The aim is to find the biaxial strain in the (100) plane at which SiO2 (I-42d) has a strain normal to the plane of -0.27 %, within 0.04 %. Method: PET-MAD-S 1.6 in UPET. Calculations can be done at -2.4, -1.2, +1.2 and +2.4 % and at no other setting.

At +1.2 % the result is 0.32 %.

The value is above the target. With one run the direction is unknown, so a second run follows at -2.4 %. It gives -0.25 %.

This is within the tolerance of the target, so the search ends.